Identifying, among crystals of space group P6_3/mmc, a crystal with a given band gap

Which of 9 crystals of space group P6_3/mmc comes to a band gap of 1.20 eV, within 0.08 eV, was determined through successive SCAN calculations in GPAW, one candidate per run. All calculations start from geometries that had been relaxed with PBEsol.

The table below gives the known mean atomic mass of every candidate.

| candidate | mean atomic mass (u) |
|---|---|
| AlAgO2 | 41.7 |
| NaS | 27.5 |
| CuSe | 71.3 |
| AlAuO2 | 64.0 |
| GaCuO2 | 41.3 |
| HfBeSi | 71.9 |
| NbC | 52.5 |
| AlCuO2 | 30.6 |
| Zr3C2 | 59.5 |

Earlier results for crystals of space group P6_3/mmc show that those with a higher mean atomic mass mostly have a smaller band gap, and this trend guided the choice.

For CuSe, the first crystal calculated, the band gap is 0.00 eV. Too low a value calls for a lower mean atomic mass, so NbC, with 52.5 u, follows and gives 0.00 eV. As the value is below the target, AlCuO2 is chosen next for its lower mean atomic mass of 30.6 u, and it gives 2.26 eV. The straight line connecting the two most recent results reaches the target at a mean atomic mass of about 40.9 u, so GaCuO2, with 41.3 u, is calculated next. It gives 1.21 eV. This crystal is therefore the one that was sought, and the search ended there.